Which biaxial strain in the (001) plane gives ScAl2GaN4 (P-42m) a minimum direct gap of 4.081 eV, within 0.004 eV, is determined here by calculations with r2SCAN in GPAW 26.7.0. Structural relaxation preceded these calculations and was done with PBEsol. Runs could be performed at -1.6, -0.8, 0, +0.8 and +1.6 % and at no other settings.

The search begins at 0 %, which gives 3.999 eV. This is too low, and one run does not show which way to go, so a second run is made at +0.8 %. It gives 3.926 eV. The last two runs, joined by a straight line, point to about −0.90 %. The closest available setting, −0.8 %, gives 4.068 eV. Further along, at −1.6 %, the value becomes 4.088 eV, the previous step having been too short. The search therefore ends without a match. Its closest result is 4.088 eV, obtained with −1.6 %. The target of 4.081 eV lies between the results for −1.6 % and −0.8 %, and a straight line through them would reach it at roughly −1.32 %.